## The substitution energy of arsenic-doped crystals that contain silicon and the selection of a candidate

Calculations with PBEsol in the unnamed code are used, one candidate at a time, to find which of 11 arsenic-doped crystals that contain silicon has a substitution energy of 1.234 eV to within 0.070 eV.

For each candidate, the change in volume per atom is already known from earlier calculations and is given in the following table.

\begin{tabular}{lrrr}
\hline
candidate & crystal structure & defect & change in volume (\%) \\
\hline
Si & Ia-3 & As-doped, cell of 64 atoms & 0.111 \\
TiSiC2 & P3m1 & As-doped, cell of 48 atoms & 2.544 \\
Ca3SiO5 & R3m & As-doped, cell of 27 atoms & 7.280 \\
CdCu2SiS4 & Pmn2\_1 & As-doped, cell of 32 atoms & 1.131 \\
VW3Si6Ge2 & C2/m & As-doped, cell of 36 atoms & 0.481 \\
Mo3Si5Ge & Fmm2 & As-doped, cell of 27 atoms & 0.889 \\
AlCo2Si2 & P-3m1 & As-doped, cell of 45 atoms & 0.563 \\
Co3RuSi4 & R3 & As-doped, cell of 32 atoms & 0.742 \\
PdPt3Si3Ge & Pm & As-doped, cell of 32 atoms & 0.970 \\
Zr3Ti3SiGe2 & P-62m & As-doped, cell of 54 atoms & -0.156 \\
NbPt2Si3 & Pmc2\_1 & As-doped, cell of 24 atoms & 0.781 \\
\hline
\end{tabular}

Among arsenic-doped crystals that contain silicon, a larger change in volume per atom has mostly gone with a higher substitution energy in earlier results, and the choice of candidates follows this.

1. A first calculation for As-doped TiSiC2 yields 1.939 eV.
2. Too high a result points to a smaller change in volume per atom, and As-doped CdCu2SiS4, at 1.131 %, is calculated next, yielding 1.745 eV.
3. With the value too high, As-doped AlCo2Si2 follows, having a smaller change in volume per atom of 0.563 %. It gives 1.040 eV.
4. According to a linear estimate from the last two results, the target lies at a change in volume per atom of about 0.719 %. Among those left, As-doped Co3RuSi4 is nearest (0.742 %) and gives 1.228 eV.

With this result inside the tolerance, the search among crystals ends after four runs.